For TiMoCN (P3m1), we search for the strain along [1-100] under uniaxial stress that yields a volume per atom of 10.282 Å³ within 0.006 Å³, running PBE calculations in Quantum ESPRESSO. Runs are available at -1, -0.5, 0, +0.5 and +1 % and at no other settings.

A first run at +1 % returns 10.345 Å³. The value so far is too high. Since stretching a crystal usually gives it more volume, the search moves to 0 %, which gives 10.282 Å³. The value now falls within the tolerance, which ends the search after two runs.